### Screening crystals of space group R3m for a target minimum direct gap

The search covers 11 crystals of space group R3m, and ends when a candidate with a minimum direct gap of 1.066 eV, within 0.090 eV, is found. Each revTPSS calculation is done in VASP. Before these calculations, the structures had been relaxed using r2SCAN. The table below gives the known mean atomic mass of every candidate.

```
candidate  mean atomic mass (u)
Mg2Cd3Te5                   102
LiNO3                        14
Cd5Se2S3                     82
KNO3                         20
GaIn3P4                      67
NaNO3                        17
Rb4ZnAsP                     73
BaTiO3                       47
Na2Hf3Cl8                    67
SiC                          20
Cd5Te4Se                    115
```

The choice is guided by earlier results for crystals of space group R3m: in these, the minimum direct gap is mostly smaller where the mean atomic mass is higher.

KNO3 is tried first and gives 3.336 eV. Since this lies above the target, the next candidate is Cd5Se2S3, with a higher mean atomic mass of 82 u. It gives 0.863 eV. The last two results, joined by a straight line, reach the target at a mean atomic mass of approximately 77 u. The next candidate is therefore Rb4ZnAsP (73 u), giving 1.034 eV. The search is complete after three runs, as this is the crystal sought.